**Search for a target transverse speed of sound among crystals of space group Imma**

Question: which of the 12 crystals of space group Imma has a transverse speed of sound of 3.199 km/s, within 0.070 km/s? I calculate the transverse speed of sound with PET-OMat-S in UPET 0.3.1, one candidate at a time. The mean nearest-neighbour distance of every candidate is known from earlier calculations. I list them here.

```
candidate  mean nearest-neighbour distance (Å)
HfCoNi                                    2.56
GeSeS                                     2.50
NbCrN2                                    2.11
TiSnSe4                                   2.62
SrPdPt                                    2.94
ZrVZn                                     2.66
TiCrN2                                    2.08
PdWS4                                     2.41
ZnSiH6                                    1.62
NbCoCu                                    2.54
CaTi2S4                                   2.42
ZrFePd                                    2.69
```

In earlier results for crystals of space group Imma, mean nearest-neighbour distances and transverse speeds of sound mostly move in opposite directions, a larger mean nearest-neighbour distance with a lower transverse speed of sound. That guides which candidate I try.

I start with ZrVZn: 2.905 km/s. Too low, so next a crystal with a smaller mean nearest-neighbour distance: NbCoCu, at 2.54 Å. It gives 2.917 km/s. Too low. I switch to a smaller mean nearest-neighbour distance, choosing CaTi2S4 at 2.42 Å: 3.237 km/s. This is the crystal sought. Search finished after three runs.